I looked for a crystal among 11 crystals of space group P4/mmm that contain nickel with a density of 8.490 g/cm³, within 0.100 g/cm³, calculating the density for one candidate at a time with MEAM in LAMMPS. The following table lists the mean atomic mass of each candidate, which was known before the search.

```
candidate	mean atomic mass (u)
NiPd	83
NiCu	61
MnNi	57
Fe13Ni3	56
Mn3Fe2Ni5	57
FeNi	57
Al4CoNi3	43
MnFe2Ni9	58
CrFe2CoNi8	58
Fe3CoNi2	57
Al5CoNi4	43
```

Earlier results for crystals of space group P4/mmm that contain nickel show that those with a higher mean atomic mass mostly have a higher density. I used this to guide the choice of the next candidate.

For the first candidate, NiPd, the calculation gives 10.447 g/cm³.

The value is above the target. Moving to a lower mean atomic mass, I calculated MnFe2Ni9, whose mean atomic mass is 58 u, and found 8.546 g/cm³.

That is within the tolerance of the target, and I stopped the search at this crystal.